Searching films that contain mercury for a chosen ionisation energy

Here we look for a crystal with an ionisation energy of 5.18 eV, within 0.02 eV, among 13 films that contain mercury. One candidate at a time is calculated with PBE using the unnamed code.

Earlier calculations give the mean nearest-neighbour distance of each candidate, listed in the table below.

| candidate | crystal structure | film | mean nearest-neighbour distance (Å) |
|---|---|---|---|
| ZnHgO2(11-20) | P3m1 | 3.4 Å | 1.89 |
| Zn2Hg3Te3Se2(11-20) | R3m | 8.9 Å | 2.62 |
| CdHg4TeSe4(010) | Imm2 | 9.0 Å | 2.65 |
| Cd2HgTe2Se(010) | Imm2 | 6.9 Å | 2.74 |
| Cd2Hg3Te3Se2(010) | Cm | 4.6 Å | 2.68 |
| MgCd3HgTe5(100) | Imm2 | 9.4 Å | 2.80 |
| Hg3TeS2(11-20) | P3m1 | 8.8 Å | 2.56 |
| CdHg2Te2Se(11-20) | P3m1 | 9.2 Å | 2.73 |
| HgZnTe2(11-20) | R3m | 4.5 Å | 2.65 |
| ZnHg2TeS2(100) | Imm2 | 6.4 Å | 2.45 |
| Zn2Cd2Hg2Te3S3(010) | – | 9 Å, S at the surface | 2.55 |
| CdHgS2(11-20) | R3m | 4.2 Å | 2.48 |
| ZnHg2SeS2(11-20) | P3m1 | 8.3 Å | 2.45 |

Here a trend helps: among films that contain mercury, a larger mean nearest-neighbour distance mostly goes with a lower ionisation energy, according to earlier results. This guides which candidate to try next.

As a first try, ZnHgO2(11-20) gives 6.05 eV. That is too high, so next is a crystal with a larger mean nearest-neighbour distance: CdHg4TeSe4(010), at 2.65 Å. It gives 5.25 eV. Next, we draw a straight line through the last two results. It meets the target near a mean nearest-neighbour distance of 2.72 Å, so we take CdHg2Te2Se(11-20), the closest remaining candidate at 2.73 Å, and get 5.19 eV. This crystal matches the target, which ends the search after three runs.